Searching point defects in crystals that contain magnesium for a target maximum gap near the Fermi level

The aim is to find which of 9 point defects in crystals that contain magnesium has a maximum gap near the Fermi level of 1.375 eV to within 0.050 eV. Candidates are taken one at a time and calculated with LDA in SIESTA 5.4.2. From earlier calculations, the distance to the site's neighbours of each candidate is already known. The values are listed below.

\begin{tabular}{lrrr}
\hline
candidate & crystal structure & defect & mean distance to neighbours (Å) \\
\hline
MgZn2CdS4 & Amm2 & Bi-doped, cell of 32 atoms & 2.77 \\
MgZnSe2 & P3m1 & 5.56\% Sb & 2.68 \\
Mg3Zn4O7 & Cm & 7.14\% N & 1.97 \\
Mg4GeSnO8 & P3m1 & Zn-doped, cell of 28 atoms & 2.19 \\
MgTiNi2Sb2 & I-42d & 25\% Te & 2.80 \\
MgZnO2 & Pmma & 12.5\% Al, +2\% biaxial strain in the (100) plane & 1.89 \\
Mg4TeSe3 & P-43m & As-doped, cell of 32 atoms & 2.59 \\
Mg7ZnO8 & Cmmm & 7.14\% Au & 2.26 \\
MgPbSeS & R3m & 25\% Cl & 2.91 \\
\hline
\end{tabular}

In point defects in crystals that contain magnesium, as earlier results show, the maximum gap near the Fermi level mostly decreases as the distance to the site's neighbours becomes larger. This served as our guide in the search. The search begins with MgZnO2 with 12.5% Al. Its maximum gap near the Fermi level is 1.469 eV. The result is above the target. We therefore pick Mg3Zn4O7 with 7.14% N, whose distance to the site's neighbours is larger at 1.97 Å, and obtain 1.343 eV. This crystal is the one the search was after. Finding it took two runs in total.